**Minimum direct gap of GeO2 (rutile) as a function of pressure**

For GeO2 (rutile), the pressure is varied until the minimum direct gap is within 0.03 eV of 4.53 eV. The runs use PBE0@PBE in GPAW. The calculations use geometries relaxed earlier with PBEsol. Results can be obtained for 0, 3, 6 and 9 GPa, and for no setting in between or beyond.

The first run, at 0 GPa, gives 4.18 eV. Starting from an extreme setting gave a value that is too low. That leaves settings on one side only, and the next run, with 6 GPa, gives 4.52 eV. The value falls inside the tolerance, which ends the search.